The aim was to find the strain along [001] under uniaxial stress at which BiSBr (Pnma) has a density of 6.569 g/cm³, to within 0.006 g/cm³, using PBE+D3(BJ) calculations in GPAW. The available runs are restricted to -2.4, -1.2, 0, +1.2 and +2.4 %, and intermediate settings were not computed.

The first run, at 0 %, gives 6.635 g/cm³. Given that stretching a crystal usually lowers its density, a value that is too high points toward +2.4 %, and the run there gave 6.568 g/cm³.

This lies within the tolerance around the target of 6.569 g/cm³, so the search ends after two runs. Between the runs, an interpolation places the exact value of 6.569 g/cm³ at roughly +2.36 %.